The question is at which biaxial strain in the (001) plane the density of Ni2Pt2Si3Ge (P4mm) reaches 9.949 g/cm³, within 0.020 g/cm³, and PET-OMat-S calculations in UPET are used to find it. Keep in mind that the available settings are limited to -2, -1, 0, +1 and +2 %.

The search begins at -2 %, which gives 10.213 g/cm³. The value so far is too high, and since stretching a crystal usually lowers its density, the next setting to try is 0 %, which gives 9.993 g/cm³.

Continuing in the same direction to +2 %, since the previous step did not go far enough, gives 9.745 g/cm³. Since the target falls between the values at 0 % and +2 %, +1 % was chosen as the next point, which yields 9.873 g/cm³. The search ends without a match. Between 0 % and +1 %, two adjacent settings, the result passes through 9.949 g/cm³, but neither falls within the tolerance. The nearer of the two is 0 %, giving 9.993 g/cm³, and a linear estimate places the target near +0.4 %.